## Screening crystals that contain hafnium for a target minimum direct gap

Task: find which of 10 crystals that contain hafnium has a minimum direct gap of 1.347 eV, within 0.200 eV. Minimum direct gap calculated one candidate at a time with r2SCAN+D3(BJ) in the unnamed code. Known values of volume per atom from previous calculations, per candidate:

```
candidate,structure,volume per atom (Å³)
Hf2TiSe4S2,C2/m,23.239
MgHfO3,R-3,11.350
HfPtSe3S,P3m1,22.878
Mg2HfSiO6,R3,9.826
HfSn2SeS5,P3m1,23.332
Zr3HfO8,Pm-3m,10.854
Zr3Hf2S10,C2/m,22.581
HfTiO6,Pm,10.731
HfSeS,C2/m,23.957
ZrHf2GeO8,R3m,10.332
```

The choice of candidates relies on earlier results for crystals that contain hafnium, in which a larger volume per atom has mostly come with a smaller minimum direct gap.

The first candidate, HfSeS, gives 0.933 eV.

This is too low, so the next candidate has a smaller volume per atom: Zr3Hf2S10, with 22.581 Å³. It gives 1.315 eV.

That meets the target of 1.347 eV, so this crystal is the one looked for. Stopped after two runs.